**Determination of the thickness of a film with (110) faces at which RuGe (CsCl type) attains a specified surface energy**

At what thickness of a film with (110) faces does the surface energy of RuGe (CsCl type) reach 1.518 J/m², within 0.005 J/m²? Calculations with PBEsol in GPAW are used to answer this. Only the settings 6.4, 8.5, 10.6 and 12.7 Å may be used for the runs.

The search begins at 12.7 Å, which gives 1.506 J/m². The search began at the end of the range. That first value was too low. So the remaining settings all lie on one side. Next comes 8.5 Å, which gives 1.546 J/m². Since the results at 8.5 Å and 12.7 Å bracket the target, 10.6 Å, which lies between the two, is tried next and gives 1.518 J/m². That result lies within the tolerance, and the search is complete.